Searching crystals of three elements for a crystal with the wanted band gap

I search 10 crystals of three elements for a band gap of 10.0 eV, within 0.1 eV. Each candidate gets its own TASK calculation in GPAW. These values use structures that I first relax with PBEsol. Each candidate's mean atomic mass, already known beforehand, is in the table below.

\begin{tabular}{lrr}
\hline
candidate & structure & mean atomic mass (u) \\
\hline
GaBiO3 & cubic perovskite & 65.34 \\
ZnCdSe2 & R3m & 83.93 \\
Be3B2O6 & P4\_2/mnm & 13.15 \\
AgHS & Pmc2\_1 & 46.98 \\
RbMnSb & P4/nmm & 87.39 \\
Ga3As2P & Cm & 65.00 \\
ZrGeO4 & Cmmm & 37.98 \\
Zn2SeS & P3m1 & 60.45 \\
MgGeO3 & C2/m & 28.99 \\
ZrGeO4 & I-4m2 & 37.98 \\
\hline
\end{tabular}

The choice follows a trend from earlier results for crystals of three elements: a higher mean atomic mass mostly comes with a smaller band gap. For MgGeO3, the first candidate, the band gap comes out at 4.6 eV. That is too low, so I take a crystal with a lower mean atomic mass next: Be3B2O6, whose mean atomic mass is 13.15 u. It gives 10.0 eV. It falls within the tolerance, so this crystal is the one, found after two runs.